To find which of 8 crystals of space group P4/nmm came to a maximum zone-centre phonon frequency without LO shift of 361 cm⁻¹, within 8 cm⁻¹, candidates were calculated singly in VASP with PBEsol. Values of mean nearest-neighbour distance from earlier calculations were available for all candidates and are given below.

| candidate | mean nearest-neighbour distance (Å) |
|---|---|
| TiGa | 2.81 |
| ZrCuPb2 | 2.86 |
| SnPbSe2 | 2.98 |
| BaIF | 2.98 |
| HfTiGe | 2.63 |
| NaMgP | 2.69 |
| AlCu | 2.52 |
| BaAgSF | 2.62 |

The choice of candidates followed earlier results for crystals of space group P4/nmm, in which a larger mean nearest-neighbour distance mostly came with a lower maximum zone-centre phonon frequency without LO shift. First, BaAgSF was taken, giving a maximum zone-centre phonon frequency without LO shift of 289 cm⁻¹. Since the value fell short of the target, the next candidate was AlCu, with a smaller mean nearest-neighbour distance of 2.52 Å. Its result was 359 cm⁻¹. This crystal matched the target of 361 cm⁻¹, and the search was ended after two runs.